# Finding the strain along [110] under uniaxial stress at which InP (zinc blende) reaches a target volume per atom

Which strain along [110] under uniaxial stress gives InP (zinc blende) a volume per atom of 26.16 Å³, within 0.03 Å³? Runs with TPSS in VASP are carried out until this is settled. Calculations can be carried out only at the following settings: -2.4, -1.2, 0, +1.2 and +2.4 %.

At 0 %, the calculation yields 26.34 Å³.

Because the current value is too high and stretching a crystal usually gives it more volume, the setting is moved accordingly. The run at −1.2 % gives 26.15 Å³.

This result lies within the tolerance of the target, and the search ends here.

If one interpolates between the runs, the value 26.16 Å³ itself corresponds to a setting of about −1.14 %.